We look for the pressure that brings the volume per atom of Cu3Pt (Cu3Au type) to 12.446 Å³ (tolerance 0.030 Å³), calculating with PBE in VASP. The choice is limited to 0, 2.5, 5 and 7.5 GPa. Settings in between can't be run.

We start at 0 GPa and get 12.969 Å³. So far the result is too high. We know that pressure lowers the volume per atom. That points to 5 GPa, which gives 12.613 Å³. The linear estimate from the last two runs is about 7.3 GPa. The closest available setting is 7.5 GPa, and it gives 12.455 Å³. This meets the target, and we stop.